### What share of Zn replaced by Hg brings the mean nearest-neighbour distance of ZnCd3S4 (Cm) to a target value

The question is at which share of Zn replaced by Hg the mean nearest-neighbour distance of ZnCd3S4 (Cm) reaches 2.529 Å, within 0.005 Å. I answered it with calculations using PET-OMat-S in UPET. Settings other than 0, 33.3, 66.7 and 100 % could not be run, so only those values are covered.

First try: 0 %, which gives 2.467 Å.
With the first run at the end of the range already too low, the search could only move one way. Running 33.3 % gave 2.492 Å.
Still short of the target after a step the right way, so the run goes on to 100 %. It gives 2.574 Å.
A straight line through the last two runs reaches the target at about 63 %. The nearest available setting is 66.7 %, which gives 2.527 Å.
So 66.7 % does it, giving 2.527 Å, within range of 2.529 Å, after four runs.